### Which strain along [100] under uniaxial stress gives Al2Ga3N5 (I-4m2) the wanted volume per atom

At what strain along [100] under uniaxial stress does the volume per atom of Al2Ga3N5 (I-4m2) reach 11.106 Å³, within 0.008 Å³? Calculations with PET-MAD-S 1.6 in UPET answer the question. Runs were possible at a fixed set of values, namely -1, 0, +1 and +2 %.

The first run, at 0 %, gives 10.996 Å³.

A known effect guides the next step: stretching a crystal usually gives it more volume. The value so far is too low. So the search moves to +2 %. That run gives 11.104 Å³. With 11.104 Å³ at +2 %, the target of 11.106 Å³ is met. Two runs were needed in all.